My target is a volume per atom of 21.4 Å³ for Al4AsP3 (R3m), with a tolerance of 0.1 Å³. I vary the share of As replaced by Sb and calculate each setting with SevenNet-0 in SevenNet. For this question I am limited to the settings 0, 33.3, 66.7 and 100 %, and I cannot place runs between them.

At 33.3 % I get 21.8 Å³. The value is too high so far. With only one point the direction is unknown, so next I calculated at 66.7 % and got 22.2 Å³. The last step went the wrong way, so I went to 0 % on the other side. It gives 21.4 Å³. This result lies within the tolerance, and I ended the search at this point.